Which of 13 crystals of three elements has a Fermi velocity of 7.2 ×10⁵ m/s, within 0.3 ×10⁵ m/s? Calculations in GPAW with PBE answer this, one candidate after another.

For each candidate, earlier calculations provide the volume per atom. The table collects these values.

| candidate | volume per atom (Å³) |
|---|---|
| AlCuRu (I4mm) | 13.3 |
| ScAgSe2 (P4/mmm) | 21.5 |
| TiWC (R3m) | 12.8 |
| NaLiO2 (P4/mmm) | 11.6 |
| Ta2AlGa (Cmmm) | 16.8 |
| GaInBi2 (P4/mmm) | 28.0 |
| AlCu2Ag (P2/m) | 14.3 |
| LiPd2Sn (Heusler) | 16.0 |
| Fe2AsP (P-6m2) | 13.0 |
| Li2CuGe (F-43m) | 13.5 |
| NbMoN2 (Pmm2) | 10.5 |
| BaGaCu2 (R-3m) | 23.3 |
| V2CN (P4/mmm) | 8.9 |

We use a rule from earlier results for crystals of three elements. In these crystals, the Fermi velocity mostly rises with the volume per atom. So a larger volume per atom points to a higher Fermi velocity.

First, TiWC is calculated. Its Fermi velocity is 2.6 ×10⁵ m/s.

This result is too low. A crystal with a larger volume per atom is tried next. That is ScAgSe2, with a volume per atom of 21.5 Å³. It gives 5.1 ×10⁵ m/s.

Since the result is too low, the next candidate has a larger volume per atom. It is BaGaCu2, whose volume per atom is 23.3 Å³. The calculation gives 5.8 ×10⁵ m/s.

A linear estimate from the last two results points to a volume per atom of about 26.9 Å³. The closest remaining candidate is GaInBi2, with 28.0 Å³. Its result is 9.4 ×10⁵ m/s.

The guiding rule and the results so far point to a volume per atom between 23.3 Å³ and 28.0 Å³. Among the untried candidates, none falls in this interval. The search therefore ends here. Of all the results, BaGaCu2's value of 5.8 ×10⁵ m/s came closest.